This part of the report searches for the pressure that gives VW3Si4Ge4 (Imm2) a mean nearest-neighbour distance of 2.6069 Å, within 0.0010 Å, based on calculations with SevenNet-0 in SevenNet 0.13.0. Only the settings 0, 2.5, 5 and 7.5 GPa were available for the runs.

A first run was made at 0 GPa and gave 2.6234 Å. Physics gives a clear hint here: pressure usually brings the atoms closer together. With the value too high, the next setting to try was 5 GPa, and it produced 2.6068 Å. That is within the tolerance, so this run concluded the search. If one interpolates between the runs, the value of exactly 2.6069 Å would lie at about 4.97 GPa.